Here the search runs over 14 films that contain gallium: the aim is an electron affinity of 4.475 eV, within 0.050 eV, and each candidate is calculated on its own with HSE06@PBE in GPAW 26.7.0. Before any of these values were calculated, the structures were relaxed using PBEsol. Earlier calculations already give the band gap of each candidate, as the table below shows.

| candidate | crystal structure | film | band gap (eV) |
|---|---|---|---|
| GaAs(11-20) | wurtzite | 12.0 Å | 1.7 |
| Ga2InP3(11-20) | P3m1 | 7.9 Å | 1.9 |
| GaInAsP(010) | Pm | 6.1 Å | 1.1 |
| GaP(11-20) | wurtzite | 7.7 Å | 2.4 |
| Ga4SbAsP2(010) | Cm | 10.0 Å | 1.3 |
| AlGa5P6(010) | Cm | 11.5 Å | 1.8 |
| Al2GaAs3(010) | Imm2 | 6.0 Å | 0.9 |
| NbGaO4(010) | Cmmm | 6.7 Å | 4.8 |
| GaIn4AsP4(010) | Cm | 4.1 Å | 2.3 |
| AlGaInN3(010) | Cm | 8.1 Å | 2.3 |
| Ga3NO3(0001) | P6_3/m | 4.7 Å | 2.1 |
| AlGaS3(100) | C2/m | 15.1 Å | 2.0 |
| AlGa4InAs2P4(010) | Cm | 17.8 Å | 1.4 |
| AlGa2AsP2(100) | I-4m2 | 3.9 Å | 2.5 |

For films that contain gallium, past results indicate that the band gap and the electron affinity tend to move in opposite directions. A larger band gap therefore points to a smaller electron affinity, which informs the next choice.

1. First up is AlGa2AsP2(100): its electron affinity comes out at 3.399 eV.
2. The last result is too low. Going to a smaller band gap means Al2GaAs3(010), with 0.9 eV, and its result is 4.685 eV.
3. A linear estimate from the two latest results places the target at about 1.2 eV in band gap. GaInAsP(010), at 1.1 eV, is the closest remaining candidate, giving 4.443 eV.

This is the crystal being sought, so the search ends here.